### Density of states at the Fermi level as a selection criterion within crystals of space group Cmmm

We searched 10 crystals of space group Cmmm for one with a density of states at the Fermi level of 0.78 states/eV per atom, to within 0.03 states/eV per atom. Candidates were calculated one after the other with PBEsol in FLEUR MaX-R8.1. The geometries entering these calculations come from a prior relaxation with PBE. For all candidates, the mean atomic mass is already known. The values are given in the following table.

```
candidate  mean atomic mass (u)
TaMo                     138.45
NbVSi2                    50.00
TiMo                      71.91
ZrVSi2                    49.58
TaNb                     136.93
TaW                      182.39
NbMo                      94.43
TiVSi2                    38.74
HfVSi2                    71.40
WMoO4                     57.30
```

Earlier results for crystals of space group Cmmm show that those with a higher mean atomic mass mostly have a higher density of states at the Fermi level. We use this to guide the choice of candidates.

1. The search begins with NbVSi2. Its density of states at the Fermi level is 0.66 states/eV per atom.
2. The result falls short of the target, which points to a crystal with a higher mean atomic mass. For HfVSi2, with 71.40 u, the value is 0.53 states/eV per atom.
3. The result for HfVSi2 moved away from the target, against the rule of thumb, so the mean atomic mass is not all that matters here. The search continues nonetheless. Since the result is too low, we moved to a higher mean atomic mass and calculated NbMo (94.43 u), obtaining 0.61 states/eV per atom.
4. A linear estimate from the last two results places the target near a mean atomic mass of 143.37 u. The closest remaining candidate is TaMo, at 138.45 u, which gives 0.70 states/eV per atom.
5. The linear estimate based on the last two results is a mean atomic mass of about 177.58 u. We therefore calculated TaW, whose mean atomic mass of 182.39 u is the closest among those left, and obtained 0.77 states/eV per atom.

This crystal therefore meets the requirement, and no further candidates need to be calculated.